Among 14 crystals that contain molybdenum, the workflow searches for one with a Debye temperature of 384 K within 7 K. The Debye temperature is obtained from EAM calculations in LAMMPS 22 Jul 2025, one candidate at a time. The table below lists the mean nearest-neighbour distance of each candidate, taken from earlier calculations.

```
candidate  structure  mean nearest-neighbour distance (Å)
Ta3Mo5         Im-3m                                2.772
W6Mo            C2/m                                2.737
TaW2Mo          P4mm                                2.763
Ta2W2Mo         Fmm2                                2.750
Ta2W3Mo         Cmm2                                2.746
TaWMo2       Heusler                                2.765
W5Mo2           C2/m                                2.732
AgMo3          Pm-3n                                2.625
Pd5Pt3Mo4         C2                                2.772
TaW2Mo        P4/mmm                                2.766
Ta3WMo2         Amm2                                2.770
Ta4Co2WMo     P4/mmm                                2.744
ZrW2Mo          P2/m                                2.746
W3Mo5             C2                                2.732
```

Earlier results for crystals that contain molybdenum show that those with a larger mean nearest-neighbour distance mostly have a lower Debye temperature. The next candidate is chosen with this in mind.

The first candidate is Ta3Mo5, with a calculated Debye temperature of 360 K.

Because the value is too low, the search turns to TaW2Mo (P4mm), which has a smaller mean nearest-neighbour distance (2.763 Å). The calculation gives 355 K.

The value for TaW2Mo (P4mm) went in the wrong direction, despite what the mean nearest-neighbour distance suggested. The mean nearest-neighbour distance alone does not fix the result, so the search carries on. Because the value is too low, the search turns to Ta2W3Mo, which has a smaller mean nearest-neighbour distance (2.746 Å). The calculation gives 337 K.

The calculation for Ta2W3Mo did not follow the rule of thumb and moved away from the target. This means the mean nearest-neighbour distance does not account for everything, and further candidates are tried. Because the value is too low, the search turns to W5Mo2, which has a smaller mean nearest-neighbour distance (2.732 Å). The calculation gives 394 K.

To bring the value down, the next candidate should have a larger mean nearest-neighbour distance. The choice is W6Mo, at 2.737 Å, which gives 387 K.

That meets the target of 384 K within the tolerance, and the search stops after five runs.